**Finding a crystal with a target effective electron mass among crystals of three elements**

Using CP2K with PBEsol, we calculate the effective electron mass of 9 crystals of three elements one by one until one comes to 0.49 mₑ, within 0.02 mₑ.

The table lists the band gap for each candidate, taken from earlier calculations.

| candidate | band gap (eV) |
|---|---|
| AlIn3N4 (P-43m) | 0.43 |
| Si5PbN8 (R-3m) | 1.17 |
| Si5SnC6 (P3m1) | 0.79 |
| ZnSiN2 (R3m) | 0.59 |
| KHF2 (I4/mcm) | 7.08 |
| CdAl2O4 (R3m) | 2.17 |
| Cd3Te2Se (Imm2) | 0.40 |
| HfGeO4 (P2_1/m) | 2.92 |
| TiSi2C3 (P6_3mc) | 1.08 |

For crystals of three elements, earlier results link a larger band gap to a larger effective electron mass in most cases. Candidates are picked with this in mind.

First, Si5SnC6: the result is 0.41 mₑ. To raise the value, the next candidate has a larger band gap. This is Si5PbN8 at 1.17 eV, giving 0.28 mₑ. The result for Si5PbN8 moved away from the target, against the rule of thumb, so the band gap is not all that counts. The search continues. To raise the value, the next candidate has a larger band gap. This is HfGeO4 at 2.92 eV, giving 0.49 mₑ. The result is close enough to 0.49 mₑ, and this crystal completes the search.